Setting the minimum direct gap of SiGe (wurtzite) by thickness of a hydrogen-capped film with (11-20) faces

Calculations with MS2 in GPAW 26.7.0 determine at which thickness of a hydrogen-capped film with (11-20) faces the minimum direct gap of SiGe (wurtzite) reaches 3.0 eV, to within 0.1 eV. All calculations use structures previously relaxed with r2SCAN. The accessible settings are limited to 5.9, 7.9, 9.9 and 11.9 Å.

At 9.9 Å, the first run yields 2.2 eV. Below the target, and with one run the way to go is unclear. The run at 11.9 Å gives 2.0 eV.

The step took the value away from the target. Going to 7.9 Å instead gives 2.6 eV. Right direction, not far enough. The run at 5.9 Å gives 2.9 eV. The value falls within the tolerance, and no further runs are needed.